## Pressure and the density of CoPt (WC type)

This search determines the pressure that brings the density of CoPt (WC type) to 15.83 g/cm³ (tolerance 0.02 g/cm³). Each run is an MEAM calculation in LAMMPS 22 Jul 2025. Runs are available only at 0, 2, 4, 6 and 8 GPa.

At 0 GPa, the starting point, the result is 15.47 g/cm³. The last result is too low. Given that pressure raises the density, the search continues with 2 GPa. The result there is 15.60 g/cm³. A straight line through the last two runs reaches the target at about 5.5 GPa. The nearest available setting, 6 GPa, gives 15.84 g/cm³. This meets the target of 15.83 g/cm³ within the allowed deviation. No further runs are needed.